This entry determines, by PBEsol calculations in Quantum ESPRESSO 7.5, the pressure at which TiAl (P4/mmm) attains a c-axis product of resistivity and mean free path of 9.78 ×10⁻¹⁶ Ω m² within 0.04 ×10⁻¹⁶ Ω m². Calculations can be done at 0, 5, 10, 15 and 20 GPa and at no other settings.

The run at 20 GPa comes first and gives 9.22 ×10⁻¹⁶ Ω m². I began at an extreme setting, and the value came out too low. That leaves the settings on a single side, and of these I take 15 GPa next. The result is 9.44 ×10⁻¹⁶ Ω m². Drawing a straight line through the two latest results, I expect the target at roughly 7.3 GPa. The nearest setting I can use is 5 GPa. It gives 9.76 ×10⁻¹⁶ Ω m². This meets the target of 9.78 ×10⁻¹⁶ Ω m² within the tolerance, so no further run is needed.